This section identifies which of 8 crystals that contain lanthanum has a density of 5.867 g/cm³, within 0.100 g/cm³. The density is calculated for one candidate at a time with LDA in GPAW.

The table below lists the candidates together with their known mean atomic mass.

```
candidate   structure  mean atomic mass (u)
LaAgSb2        P4/nmm                 122.6
LaH         NiAs type                  70.0
LaTaSn2O6       Fm-3m                  65.3
LaRh2Ge2       I4/mmm                  98.0
LaAg        CsCl type                 123.4
LaYV2O8         I-4m2                  38.1
La2BrNF2        P-6m2                  68.3
LaTaSiGeO8      I-4m2                  45.7
```

In earlier work on crystals that contain lanthanum, crystals with a higher mean atomic mass were mostly found to have a higher density. The search uses this tendency to select candidates.

1. Calculated first, LaTaSn2O6 has a density of 7.085 g/cm³.
2. The value lies above the target. The search therefore moves to LaYV2O8, with a lower mean atomic mass of 38.1 u, and obtains 4.673 g/cm³.
3. By a linear estimate, the target corresponds to a mean atomic mass of about 51.6 u. LaTaSiGeO8, whose mean atomic mass of 45.7 u is nearest among the remaining candidates, yields 6.318 g/cm³.

The search ended without a match. The results so far and the rule that guided the search place the wanted crystal at a mean atomic mass between 38.1 u and 45.7 u, but none of the untried candidates lies in that range. The closest result was that of LaTaSiGeO8, at 6.318 g/cm³.